The following question is considered: at which share of Na replaced by Li is a lattice parameter a of 10.9393 Å obtained for Na6CdBr8 (Fm-3m), within 0.0400 Å? It is answered by calculations with PBEsol in GPAW 26.7.0. The settings open to calculation are restricted to 0, 33.3, 50, 83.3 and 100 %.

A value of 11.8228 Å results from the first run, at 0 %. A value that is too high was obtained in the first run, which used the end point of the range of settings. The remaining settings all lie on one side of it, and 50 % is taken next. It gives 11.4005 Å. The change was in the right sense but insufficient. A run further on, at 83.3 %, follows and yields 11.0856 Å. A straight line through the last two runs reaches the target at about 99 %. The nearest available setting is 100 %, which gives 10.9326 Å. With this result the target of 10.9393 Å is reached within the tolerance, and the search is ended.